The task is to find which of 11 crystals that contain calcium has a density of 4.698 g/cm³, give or take 0.100 g/cm³. Each candidate is calculated in turn with PBEsol, using Quantum ESPRESSO 7.5.

We already know the mean atomic mass of all candidates. The table lists it.

| candidate | mean atomic mass (u) |
|---|---|
| SrCaTe2 (P4/mmm) | 95.72 |
| CaZrPd2Pb (Cmmm) | 110.27 |
| Ca2NiMoO6 (Fm-3m) | 33.08 |
| Ca2HgPdO4 (P4/mmm) | 56.40 |
| CaPbS2 (P4/mmm) | 77.85 |
| BaCaMg4As4 (P2/m) | 57.43 |
| CaLiMg3B3N6 (R-3m) | 16.89 |
| KCaNbSnO6 (F-43m) | 38.68 |
| BaSrCa8 (P4/m) | 54.56 |
| CaMgF4 (Cmmm) | 23.40 |
| SrCaZrTiO6 (Pmm2) | 36.28 |

The choice of candidates is guided by what earlier results show for crystals that contain calcium: a higher mean atomic mass usually comes with a higher density.

For CaMgF4, tried first, the density is 2.929 g/cm³.

The result is below the target. Turning to a crystal with a higher mean atomic mass, we pick BaSrCa8 (54.56 u) and get 2.111 g/cm³.

The rule of thumb does not hold for BaSrCa8, whose result moved away from the target. Other things besides the mean atomic mass matter, so the search continues. Since the value falls short, the search moves to SrCaTe2, whose mean atomic mass of 95.72 u is higher. It gives 4.715 g/cm³.

With this, the target of 4.698 g/cm³ is met within the tolerance, and the search among the crystals is over.